To find which of 15 crystals of space group P4/mmm has a Sommerfeld coefficient of 9.397 mJ/(K²·mol of atoms) within 1.000 mJ/(K²·mol of atoms), I calculated the Sommerfeld coefficient for one candidate at a time with PBEsol+DMFT in w2dynamics. The crystal structures were relaxed beforehand with PBEsol, not with the method used for these values. The DMFT results are for the paramagnetic state at 600 K. The maximum instantaneous d-shell moment of every candidate is available from previous calculations, listed below.

```
candidate    max. instantaneous moment of a d shell (μB)
FeSi2                                               1.57
ZrGa5Co                                             1.34
TaNbFe6                                             1.90
Co2AuSn                                             1.48
Al2GaCo3                                            1.34
CoAg                                                1.87
MnFeIr6                                             2.35
NbV3                                                1.96
Mn6AlGa                                             2.45
Co2NiAg                                             1.80
Co2NiPt                                             1.75
Sc2CoSn                                             1.47
SrCuO2                                              0.75
Ti4Al3CoCu8                                         1.69
V2AlFe3                                             1.83
```

What helps in picking candidates is that, for crystals of space group P4/mmm, earlier results mostly pair a larger maximum instantaneous d-shell moment with a larger Sommerfeld coefficient.

1. The calculation for Co2NiPt, the first candidate, gives 25.090 mJ/(K²·mol of atoms).
2. Too high. A smaller maximum instantaneous d-shell moment should help, so ZrGa5Co is next, with a maximum instantaneous d-shell moment of 1.34 μB, and it gives 0.971 mJ/(K²·mol of atoms).
3. The linear estimate through the last two runs is a maximum instantaneous d-shell moment near 1.48 μB. The best match left is Co2AuSn, with 1.48 μB, giving 8.922 mJ/(K²·mol of atoms).

So this crystal is the one, found after three runs.